Dependence of the minimum direct gap of MgZnCd2S4 (P3m1) on the thickness of a film with (11-20) faces

The question is at which thickness of a film with (11-20) faces the minimum direct gap of MgZnCd2S4 (P3m1) reaches 2.609 eV, within 0.040 eV. Calculations with PW91 in SIESTA 5.4.2 provide the answer. The underlying structures are those obtained from an earlier relaxation with PBEsol. Only the settings 4, 6, 8 and 10 Å can be examined, as the runs are restricted to these values.

The search begins at 10 Å, where the value is 2.337 eV. With the first run placed at one end of the range of settings and its result too low, the remaining candidates all lay on one side, and the following run, at 6 Å, gave 2.620 eV. This lies within the tolerance, and the search ended there.